I looked for an effective electron mass of 0.34 mₑ, within 0.02 mₑ, among 11 crystals of two elements. Each candidate was calculated in turn, using LDA in GPAW 26.7.0. Before these runs, the structures were relaxed with a different method, PBE. Here is the minimum direct gap of each candidate from earlier calculations.

```
candidate	structure	minimum direct gap (eV)
ZnS	P6_3mc	1.808
Si5Ge	P3m1	1.056
CaF2	Pnma	7.100
BP	R-3m	2.339
SnS2	Fd-3m	1.059
ZnTe	wurtzite	0.919
GaP	wurtzite	1.196
Si3N4	P31c	4.563
AlN	wurtzite	4.046
Cs2O	R-3m	0.888
Nb2O5	Pbam	2.479
```

I chose by minimum direct gap. In earlier results for crystals of two elements, crystals with a larger minimum direct gap mostly have a larger effective electron mass.

First up was ZnTe. The result was 0.07 mₑ. The result was below the target. So I went to a larger minimum direct gap and chose Nb2O5 (2.479 eV). That gave 0.98 mₑ. The last two results, on a straight line, call for a minimum direct gap near 1.382 eV. Among the remaining crystals, GaP is closest with 1.196 eV. Its result was 0.17 mₑ. A straight line through the last two results puts the target at a minimum direct gap of about 1.465 eV. Of those left, ZnS comes nearest, at 1.808 eV. It gave 0.15 mₑ. With ZnS the result moved the wrong way. So minimum direct gap isn't the only factor. I continued from there. To raise the result, BP is chosen for its larger minimum direct gap of 2.339 eV. It gives 0.34 mₑ. This one fits, so I stopped here.